Calculations with PBEsol in VASP 6.6.1 tell us at which biaxial strain in the (100) plane the minimum direct gap of AlGa2As2P (I-4m2) equals 1.27 eV within 0.01 eV. Only the settings -3.6, -2.4, -1.2 and 0 % are available for a run, and the search stays within them.

The search begins at -3.6 %, which gives 0.82 eV. The search starts at the end of the available range, but the value there is too low. As a result, every remaining candidate lies on one side, and -1.2 % comes next. It yields 1.25 eV. Still not far enough, so the search moves further to 0 %, which gives 1.27 eV. The result falls within the tolerance, which completes the search.